## Finding the right strain along the line at right angles to a shortest lattice vector under uniaxial stress for a chosen mean nearest-neighbour distance in TiSeS (single layer)

We want the strain along the line at right angles to a shortest lattice vector under uniaxial stress at which TiSeS (single layer) has a mean nearest-neighbour distance of 2.403 Å, to within 0.001 Å, and we find it with GFN1-xTB calculations in tblite. Only -1.5, 0, +1.5 and +3 % are available as settings for the runs.

We start at 0 % and get 2.397 Å. The value so far is too low. Since stretching a crystal usually moves its atoms apart, the next setting to try is +3 %, which gives 2.403 Å. This meets the target of 2.403 Å within the tolerance, so no further runs are needed. In all, the search took two runs.